The task is to find which of 10 films with (100) faces that contain arsenic has an ionisation energy of 5.25 eV, within 0.07 eV. The ionisation energy is calculated for one candidate at a time with r2SCAN in the unnamed code.

We start from the band gap of the candidates, taken from earlier calculations and collected in the table below.

| candidate | crystal structure | film | band gap (eV) |
|---|---|---|---|
| In2BAs3(100) | Imm2 | 3.9 Å | 1.5 |
| Sr2ZnAsP(100) | Cmc2_1 | 8.4 Å | 0.9 |
| Ga2InAs3(100) | I-4m2 | 8.3 Å | 1.2 |
| CuAsS(100) | Pnma | 11.3 Å | 0.3 |
| La5As4P(100) | Immm | 8.6 Å | 0.4 |
| Ga2AgAsSe2(100) | I-4m2 | 4.0 Å | 0.4 |
| Ga3As2P(100) | Imm2 | 5.9 Å | 0.6 |
| Zn2GeSnAs4(100) | I-4 | 8.6 Å | 0.3 |
| GaIn4As5(100) | Imm2 | 8.6 Å | 1.2 |
| Al5As2P3(100) | Imm2 | 7.9 Å | 1.7 |

In earlier results for films with (100) faces that contain arsenic, the ionisation energy has mostly been higher where the band gap is larger, so the band gap serves as a guide for picking candidates.

1. We start with Ga2InAs3(100), which gives 5.10 eV.
2. The result is below the target. We move to a crystal with a larger band gap, In2BAs3(100) at 1.5 eV, and obtain 5.23 eV.

This crystal therefore meets the target of 5.25 eV, and the search is complete after two runs.